The question addressed here is what biaxial strain in the (100) plane gives GeSnSb4Te8 (C2/m) a volume per atom of 30.6 Å³, within 0.1 Å³. It is answered by a sequence of PBE calculations in GPAW. Calculations are available only at the following settings: -2.4, -1.6, -0.8 and 0 %.

The initial setting is 0 %, and the corresponding result is 31.1 Å³. So far the result is too high. It is known that stretching a crystal usually gives it more volume. The search therefore moves to -1.6 %, which yields 30.6 Å³. This lies within the tolerance around the target of 30.6 Å³, and the search ends after two runs.